The question here is at which thickness of a film with (110) faces the band gap of GaAs (zinc blende) comes to 2.103 eV, to within 0.050 eV. Calculations with HSE06@PBE in GPAW are used to find it. The crystal structures used here had been relaxed beforehand with PBE. For this question, results are available only for 4.1, 10.2, 16.3 and 22.4 Å.

We start with 22.4 Å and obtain 1.118 eV. Since the first run sat at an extreme setting and gave too low a value, only one direction is left to search. The next run used 16.3 Å. It gave 1.253 eV. The last step went the right way but not far enough, so we go further, to 4.1 Å. This gives 2.115 eV. This value is close enough to the target, so the search is finished.

All runs described above are summarised in the next table, in the order in which they were made.

| thickness (Å) | band gap (eV) |
|---|---|
| 22.4 | 1.118 |
| 16.3 | 1.253 |
| 4.1 | 2.115 |